Which of 11 crystals of space group P4/mmm has a formation energy of -2.1377 eV/atom, within 0.1000 eV/atom? We calculate the formation energy one candidate at a time with PBEsol in Quantum ESPRESSO.

The table lists each candidate with its known mean atomic mass.

| candidate | mean atomic mass (u) |
|---|---|
| Sr2CrCoO6 | 38.2 |
| Sr2VFeO6 | 37.8 |
| GeSnS2 | 63.9 |
| Ba2HgPdO4 | 80.7 |
| Ta2Cu | 141.8 |
| Ta5Mo3 | 149.1 |
| InH2F | 34.0 |
| TaWCN | 97.7 |
| SrPbF4 | 61.8 |
| RuMoN2 | 56.3 |
| LiLaAg2 | 90.4 |

Prior data on crystals of space group P4/mmm link a higher mean atomic mass with a higher formation energy in most cases. This relation directs the search.

For Sr2VFeO6, the first candidate, the formation energy comes out as -2.5292 eV/atom.

The value is too low. Next comes RuMoN2, with a higher mean atomic mass of 56.3 u, giving 0.2070 eV/atom.

Drawing a straight line through the last two results suggests a mean atomic mass near 40.4 u. The nearest remaining candidate is Sr2CrCoO6 (38.2 u), giving -2.1717 eV/atom.

This crystal meets the target of -2.1377 eV/atom within the tolerance, so the search stops here.